Which of these 12 crystals that contain zirconium reaches a density of 5.8 g/cm³? A miss of up to 0.2 g/cm³ is allowed. We compute the density of one candidate after another, using PET-OMAD-S in UPET.

The mean atomic mass is already known for every candidate. It is listed below.

```
candidate  structure  mean atomic mass (u)
ZrTiGe2         R-3m                    71
ZrWGe           Ima2                   116
Zr3TiSi4          Pm                    54
Zr2Zn         I4/mmm                    83
Zr3Hf4N7        R-3m                    78
ZrHf2C2N       P-3m1                    81
Zr5Be            R32                    78
ZrAlWC         P-6m2                    79
ZrNb3CN3        Amm2                    53
ZrTi3Si8        Pmm2                    38
Zr2Ta2CN        P3m1                    95
ZrSnO4        P2_1/c                    46
```

We use a rule from earlier results for crystals that contain zirconium. A higher mean atomic mass usually comes with a higher density. This guides the choice.

1. Our first choice is Zr3Hf4N7. The calculation gives 11.1 g/cm³.
2. That is too high. So we pick a crystal with a lower mean atomic mass: ZrSnO4, whose mean atomic mass is 46 u. It gives 6.7 g/cm³.
3. The last two results, joined by a straight line, point to a mean atomic mass of roughly 39 u. Next: ZrTi3Si8 (38 u), result 4.4 g/cm³.

Consider where the search has led. The rule we followed, together with the results, puts the mean atomic mass of the wanted crystal between 38 u and 46 u. We have no untried candidate in that range, so the search stops. Of all the results, that of ZrSnO4 came nearest, at 6.7 g/cm³.